We look for the pressure at which CaMoO3 (cubic perovskite) has a density of 5.094 g/cm³, within 0.010 g/cm³. The runs use PET-OMAD-S in UPET. The search is limited to 0, 3, 6 and 12 GPa. Runs at other settings are not possible.

Starting at 6 GPa yields 5.244 g/cm³.

So far the result is too high. We know that pressure raises the density. This points to 3 GPa, which gives 5.170 g/cm³.

A linear estimate from the last two runs points to about -0.1 GPa. We run the nearest setting, 0 GPa, and get 5.092 g/cm³.

That matches 5.094 g/cm³ within the tolerance, and the search is done.

The following table gives every run in sequence.

| pressure (GPa) | density (g/cm³) |
|---|---|
| 6 | 5.244 |
| 3 | 5.170 |
| 0 | 5.092 |